### Search over biaxial strain in the (001) plane for a target in-plane stress in Nb3Sb (Pm-3n)

The aim here is to find the biaxial strain in the (001) plane at which Nb3Sb (Pm-3n) has an in-plane stress of −3.34 GPa, within 0.60 GPa. The in-plane stress was calculated with PBEsol in VASP. The setting can take only the values -1.6, -0.8, +0.8 and +1.6 %, and no other values were available for the calculations.

At +0.8 %, the first calculation yields 2.84 GPa. At this point the value is too high. It is known that more stretching needs more tensile stress. Following this, we chose −0.8 %, which gives −3.02 GPa. This value is close enough to the target of −3.34 GPa, and no further runs are needed.